## Finding the pressure that gives TiSnN2 (R-3m) a chosen lattice parameter a

At which pressure does the lattice parameter a of TiSnN2 (R-3m) come to 3.036 Å, within 0.004 Å? We answer this with PBEsol calculations in VASP 6.6.1. The search is limited to the settings 0, 5, 10 and 15 GPa.

At 0 GPa, the first run yields 3.089 Å. The value so far is too high. We know that pressure usually shortens the lattice parameters. The next setting is therefore 10 GPa. It gives 3.033 Å. That lies within the tolerance. The search took two runs.